Let's find, for HfCo2Si2 (I4/mmm), the pressure at which the lattice parameter c is 9.5210 Å, allowing 0.0100 Å either way. The calculations are done with PBE in GPAW 26.7.0. Before guessing, remember that the setting can only be 0, 4, 8, 12 and 16 GPa, because those are the runs we are able to do.

At 0 GPa, the first calculation comes out at 9.6386 Å. With the value too high, and given that pressure usually shortens the lattice parameters, the next setting to try is 8 GPa. It gives 9.5278 Å. So we are within the tolerance of the target and can stop here.